The effective electron mass of crystals of space group I4/mmm that contain oxygen and a search for a target value

Which of 13 crystals of space group I4/mmm that contain oxygen has an effective electron mass of 0.155 mₑ, within 0.020 mₑ? I calculate the effective electron mass with PBEsol in Quantum ESPRESSO, one candidate at a time.

I start from the band gap of each candidate, known from earlier calculations:

| candidate | band gap (eV) |
|---|---|
| SrO2 | 2.79 |
| ZrPb2O4 | 1.82 |
| K2Na2Cl2O | 1.17 |
| Sr3Ga2O6 | 1.28 |
| Ba3Zr2O7 | 3.15 |
| Ca5Te4O | 1.05 |
| Zr2Hf3O10 | 3.47 |
| Zr4HfO10 | 3.37 |
| K2Na2I2O | 1.42 |
| Bi2SeO2 | 0.43 |
| Li4I2O | 4.19 |
| K2Na2Br2O | 1.14 |
| Mg2ZnO3 | 2.37 |

I choose the next candidate using a trend from earlier results: in crystals of space group I4/mmm that contain oxygen, a larger band gap mostly comes with a larger effective electron mass. I start with Li4I2O, whose effective electron mass comes out as 0.650 mₑ. Too high, so the next candidate should have a smaller band gap. I pick K2Na2I2O, with 1.42 eV, which gives 0.307 mₑ. Since the value is too high, I choose a crystal with a smaller band gap, namely Bi2SeO2 at 0.43 eV. Its result is 0.158 mₑ. So this is the crystal the search was after, and I stop here.